Take Li2Si2O5 (Ccc2). Which share of Si replaced by Ge gives it a lattice parameter b of 15.202 Å, to within 0.040 Å? We'll find out by running SevenNet-0+D3(BJ) in SevenNet 0.13.0. The choices are 0, 25, 50, 75 and 100 %. Those are the only settings we can run.

First run: 0 %. Result: 14.677 Å. Too low at the extreme setting. So we can drop that end and look only the other way. 25 % is next. The result is 14.865 Å. A linear estimate from the last two runs says about 70 %. Closest available is 75 %. It gives 15.221 Å. This one is within the tolerance. So we are finished. It took three runs.

Let's put all the runs in one table, first to last.

```
share replaced (%)   b (Å)
0                   14.677
25                  14.865
75                  15.221
```